The aim of this part was to find the share of Si replaced by Sn at which the volume per atom of Si (diamond) reached 20.72 Å³, within 0.80 Å³. To answer this, calculations were run with PET-MAD-S 1.6 in UPET. Runs were possible only at the settings 0, 37.5, 50, 75 and 100 %, so the calculations were limited to these values.

The search began at 37.5 %, with a result of 25.34 Å³. The value was above the target. Since one run could not show the direction, a second run was made at 0 %, which gave 20.18 Å³. The result was within the tolerance, and the search ended here after two runs.